My goal was a mean nearest-neighbour distance of 1.916 Å for TiGeO3 (R-3), within 0.001 Å, by adjusting the biaxial strain in the (0001) plane. I did the calculations in Quantum ESPRESSO at the rev-vdW-DF2 level. The settings available to me are -3, -2, -1 and 0 %, and nothing in between.

I began with 0 %, which gave 1.923 Å.

The value so far was too high. Since stretching a crystal usually moves its atoms apart, I knew which side to go to, and the next run at −1 % gave 1.916 Å.

This is close enough to 1.916 Å, and the search ended with that run.